## Finding the biaxial strain in the (100) plane that gives Sr2TiSnO6 (I4/m) a chosen minimum direct gap

We look for the biaxial strain in the (100) plane at which Sr2TiSnO6 (I4/m) has a minimum direct gap of 3.5 eV, within 0.1 eV, using WC in GPAW. Structure relaxation had been done separately, with PBEsol. We can run the calculations at -4.5, -3, -1.5 and 0 %, and at no other settings.

The search begins with a run at 0 %, which gives 3.1 eV. An extreme setting was used first, and the result was too low. The remaining candidates all lie on one side of it. Next is -1.5 %, with a result of 3.2 eV. That moved toward the target but not far enough. The next run, at -3 %, gives 3.3 eV. Still short of the target, so we move on to -4.5 %, which gives 3.5 eV. The run at -4.5 % gives 3.5 eV, which meets the target of 3.5 eV. This took four runs.